We want to find, among 9 films with (010) faces, one whose net spin moment per atom is 0.9 μB to within 0.1 μB. Each candidate is calculated in turn with AM05 in SIESTA 5.4.2. These calculations start from structures previously relaxed with PBEsol.

The table below lists the density of states near the Fermi level of each candidate, taken from earlier calculations.

\begin{tabular}{lrrr}
\hline
candidate & crystal structure & film & DOS within 0.2 eV of the Fermi level (states/eV per atom) \\
\hline
Fe2Co(010) & Fmmm & 7.9 Å & 0.94 \\
TiVO4(010) & Cmmm & 9.8 Å & 0.36 \\
Fe3CoNiPd(010) & Amm2 & 3.6 Å & 1.11 \\
CoNi2Si3(010) & – & 10 Å, Co at the surface & 0.42 \\
Fe5Ni(010) & Cmmm & 7.8 Å & 1.07 \\
FeCo(010) & P2\_1/m & 9.9 Å & 1.00 \\
Mn2AsP(010) & Pmc2\_1 & 11.8 Å & 0.63 \\
Zr2VCN2(010) & Imm2 & 6.7 Å & 0.34 \\
HfTaCrN3(010) & Imm2 & 8.7 Å & 0.29 \\
\hline
\end{tabular}

The choice is guided by a trend seen in earlier results for films with (010) faces: a higher density of states near the Fermi level mostly comes with a larger net spin moment per atom. For Fe2Co(010), the first candidate, the result is 2.3 μB. Since the result is too high, we move to CoNi2Si3(010), whose density of states near the Fermi level of 0.42 states/eV per atom is lower. Its result is 0.0 μB. Following a straight line through the previous two results leads to a density of states near the Fermi level of about 0.62 states/eV per atom, so the next candidate is Mn2AsP(010), at 0.63 states/eV per atom. It gives 0.9 μB. It matches the target of 0.9 μB, and the search stops with this crystal.